At which pressure does the density of Si2Ge3C (Imm2) come to 4.886 g/cm³? The answer is found by calculations with PBEsol in VASP. A deviation of up to 0.030 g/cm³ is accepted. The available settings are limited to 0, 5, 10 and 15 GPa.

At 0 GPa, the first run gives 4.497 g/cm³. The current value is too low. It is known that pressure raises the density. The search therefore moves to 10 GPa, which gives 4.891 g/cm³.

The target of 4.886 g/cm³ is reached within the tolerance. The search stops after two runs. The exact target of 4.886 g/cm³ corresponds to about 9.87 GPa, interpolated from the runs.